# Searching films with (11-20) faces that contain selenium for a wanted ionisation energy

I looked for an ionisation energy of 5.5 eV, within 0.1 eV, among 12 films with (11-20) faces that contain selenium. Each candidate was calculated in turn, using PBEsol in GPAW. Here is the mean nearest-neighbour distance of each candidate from earlier calculations.

\begin{tabular}{lrrr}
\hline
candidate & crystal structure & film & mean nearest-neighbour distance (Å) \\
\hline
Sn3Te2Se(11-20) & P-3m1 & 8.7 Å & 2.862 \\
Zn2SeS(11-20) & P3m1 & 3.9 Å & 2.274 \\
Pb2TeSe(11-20) & R-3m & 4.4 Å & 2.866 \\
Zn2TeSe(11-20) & P3m1 & 8.3 Å & 2.443 \\
CdPbSe2(11-20) & R-3m & 6.2 Å & 2.711 \\
Cd2SnTeSe2(11-20) & P3m1 & 8.4 Å & 2.699 \\
ZnHgSeS(11-20) & P3m1 & 4.0 Å & 2.338 \\
GaAuTeSe(11-20) & R3m & 8.6 Å & 2.485 \\
BaTiSe3(11-20) & P3m1 & 9.0 Å & 2.568 \\
Ge2SnSe3(11-20) & P3m1 & 4.0 Å & 2.596 \\
ZnSe(11-20) & wurtzite & 11.9 Å & 2.402 \\
Pb2SeS(11-20) & R-3m & 8.5 Å & 2.756 \\
\hline
\end{tabular}

Among films with (11-20) faces that contain selenium, a larger mean nearest-neighbour distance mostly goes with a lower ionisation energy. That guides the choice here.

1. The first candidate was ZnHgSeS(11-20). Its ionisation energy came out at 5.9 eV.
2. Too high. Next was Zn2TeSe(11-20), with a larger mean nearest-neighbour distance of 2.443 Å. The result was 5.5 eV.

That matches 5.5 eV within the tolerance. This is the one. It took two runs.